For TaNbSeS3 (P3m1), we look for the biaxial strain in the (0001) plane that gives a mean nearest-neighbour distance of 2.4985 Å within 0.0009 Å, using PBE+D3(BJ) calculations in GPAW. The setup permits runs at -0.8, 0, +0.8 and +1.6 %. No intermediate or further settings enter the calculation.

Starting at 0 %, we find 2.4869 Å. The current value is too low. Since stretching a crystal usually moves its atoms apart, the search moves to +0.8 %, which gives 2.4928 Å. A straight line through the two latest runs points to about +1.57 %. The closest available setting, +1.6 %, returns 2.4989 Å. With this result inside the tolerance around the target of 2.4985 Å, the search concludes after three runs.